# Target formation energy in crystals of four elements

The question is which of 10 crystals of four elements has a formation energy of -0.54 eV/atom, within 0.08 eV/atom. The formation energy is calculated with BEEF-vdW in VASP, one candidate after the other.

Earlier calculations provide the volume per atom for all candidates, as listed here.

| candidate | volume per atom (Å³) |
|---|---|
| MgSn3C4N8 (R-3m) | 15.398 |
| TiZn2GeO6 (R3) | 10.354 |
| MgBePb2As4 (I-4) | 27.408 |
| BaSrCu2Ge6 (Amm2) | 21.585 |
| ZrTaVN3 (P-6) | 11.253 |
| TiAlAgTe4 (I-4) | 34.266 |
| Zr3HfCN3 (Pm-3m) | 12.282 |
| Ti2TaPd3Ge3 (Amm2) | 16.057 |
| ScTaSn2O6 (Fm-3m) | 13.754 |
| Mg2Al2Te2S3 (P-3m1) | 25.331 |

In earlier results for crystals of four elements, the volume per atom and the formation energy mostly rise together. A larger volume per atom points to a higher formation energy. This guides the search.

First candidate: ZrTaVN3. Result: -1.04 eV/atom.

The result is below the target. Next is Ti2TaPd3Ge3, whose volume per atom is larger, at 16.057 Å³. It gives -0.51 eV/atom.

This crystal is the match. The search took two runs.